This search goes through 13 crystals of three elements to find an elastic constant C33 of 91 GPa, within 10 GPa. One candidate is calculated at a time, using PET-OMat-S in UPET. The table below gives the mean nearest-neighbour distance of every candidate, taken from earlier calculations.

| candidate | structure | mean nearest-neighbour distance (Å) |
|---|---|---|
| AlCu3Ag | R3m | 2.59 |
| NbVO4 | P-42_1m | 1.99 |
| LaZnAg | P-6m2 | 2.93 |
| HfNbO4 | P-4m2 | 2.08 |
| VCo6Ge6 | P6/mmm | 2.44 |
| Mn4Fe5Pt | P4/mmm | 2.46 |
| MnGa2Ir | P4/mmm | 2.64 |
| BaCuGe3 | I4mm | 2.74 |
| SiGe2Pb3 | P3m1 | 2.75 |
| SrAlPt | P-6m2 | 2.80 |
| Zr2VN3 | P-3m1 | 2.21 |
| TaCoW | P3m1 | 2.63 |
| Nb2Co3Ru3 | P-4m2 | 2.65 |

Among crystals of three elements, a larger mean nearest-neighbour distance mostly goes with a lower elastic constant C33, according to earlier results. The search uses this as a guide. The first calculation, for HfNbO4, gives 231 GPa. Since the value is too high, VCo6Ge6 is chosen next for its larger mean nearest-neighbour distance, 2.44 Å. It gives 400 GPa. Contrary to the rule of thumb, VCo6Ge6 takes the value away from the target. So the mean nearest-neighbour distance does not settle everything. The search proceeds. Since the value is too high, LaZnAg is chosen next for its larger mean nearest-neighbour distance, 2.93 Å. It gives 44 GPa. A straight line through the last two results reaches the target at a mean nearest-neighbour distance near 2.87 Å. Next is SrAlPt, closest at 2.80 Å, which gives 49 GPa. Since the value is too low, BaCuGe3 is chosen next for its smaller mean nearest-neighbour distance, 2.74 Å. It gives 88 GPa. This crystal meets the target, which ends the search after five runs.